The question is which pressure brings the lattice parameter c of Al6CuRu2 (C2/m) to 9.5001 Å, within 0.0100 Å. It is answered with PBE in VASP. The data set covers 0, 2.5, 5 and 10 GPa and no other settings.

First run: at 5 GPa, 9.4399 Å. So far the result is too low. We know that pressure usually shortens the lattice parameters. This points to 0 GPa, which gives 9.5810 Å.

The last two runs give a linear estimate of about 2.9 GPa. The next run is at 2.5 GPa, the nearest available setting. It gives 9.5069 Å. That is within the tolerance. In total the search took three runs.